Adjusting thickness of a film with (110) faces to reach a specified minimum direct gap in InAgSe2 (I-42d)

At which thickness of a film with (110) faces does the minimum direct gap of InAgSe2 (I-42d) reach 1.7 eV, within 0.1 eV? Calculations with r2SCAN in VASP are used to find it. Calculations are limited to 6.6, 8.8, 10.9 and 13.1 Å.

The search begins at 8.8 Å, which gives 1.4 eV. This is below the target. One run does not show which way to go, so a second run is made at 6.6 Å. It gives 1.7 eV. This is within the tolerance, and the search ends after two runs.